**Searching crystals that contain lanthanum for a chosen formation energy**

Which of 9 crystals that contain lanthanum has a formation energy of -2.9118 eV/atom, within 0.0800 eV/atom? We calculate the formation energy one candidate at a time with PBEsol in VASP. For each candidate, the table gives the volume per atom known from earlier calculations.

\begin{tabular}{lrr}
\hline
candidate & structure & volume per atom (Å³) \\
\hline
La2ScRuO6 & P4/mmm & 12.5 \\
LiLaSO & P4/nmm & 17.0 \\
LaAlO3 & R3m & 13.4 \\
La2AlRuO6 & I4/m & 11.4 \\
LaCoPdSi2 & I-4m2 & 16.8 \\
LaScIn6 & P4/mmm & 24.1 \\
La2Al3Ga3Pd3Pt & P3m1 & 18.1 \\
LaScFe2O6 & R32 & 10.6 \\
La2NiSnO6 & P4/mmm & 12.4 \\
\hline
\end{tabular}

For crystals that contain lanthanum, earlier results link a larger volume per atom mostly to a higher formation energy. We pick candidates with this in mind.

The first candidate is LaScIn6, and its formation energy comes out as -0.4468 eV/atom.

The value lies above the target, so the next candidate has a smaller volume per atom: LaAlO3 at 13.4 Å³, giving -3.1127 eV/atom.

Since the value is too low, we choose LaCoPdSi2, with a larger volume per atom of 16.8 Å³, and obtain -0.8295 eV/atom.

To meet the target of -2.9118 eV/atom, the wanted crystal should have a volume per atom between 13.4 Å³ and 16.8 Å³, as the rule and the results so far indicate. No candidate that remains untried lies there. The search ends with LaAlO3 nearest, at -3.1127 eV/atom.